We search 11 films with (10-10) faces for one with a surface energy of 1.630 J/m² (to within 0.070 J/m²), calculating candidates one by one with PBE in the unnamed plane-wave code.

From earlier calculations, the candidates have the following values of mean nearest-neighbour distance.

```
candidate          crystal structure    film  mean nearest-neighbour distance (Å)
Li2MgZnAg4(10-10)               R-3m   6.6 Å                                 2.68
AlN(10-10)                  wurtzite   5.4 Å                                 1.80
Li2Ga4PtRh(10-10)               R-3m   3.8 Å                                 2.54
BaCu(10-10)                 P6_3/mmc  11.6 Å                                 2.86
NiMoP2(10-10)               P6_3/mmc  11.6 Å                                 2.32
TaW2(10-10)                CdI2 type  15.8 Å                                 2.69
TlBiTe2(10-10)                  R-3m   4.0 Å                                 3.07
NbMoAs2(10-10)                 P-3m1   5.8 Å                                 2.59
NbAl5(10-10)                  P6_322   4.3 Å                                 2.71
CoRh(10-10)                     R-3m   5.3 Å                                 2.50
ScNbInC(10-10)                P6_3mc   5.6 Å                                 2.40
```

In earlier results for films with (10-10) faces, candidates with a larger mean nearest-neighbour distance were mostly those with a lower surface energy. This informs which one we try next.

AlN(10-10) comes first, and its surface energy is 1.971 J/m². The result is above the target. Next is NiMoP2(10-10), with a larger mean nearest-neighbour distance of 2.32 Å, giving 1.614 J/m². The target is met by NiMoP2(10-10), with 1.614 J/m², after two runs.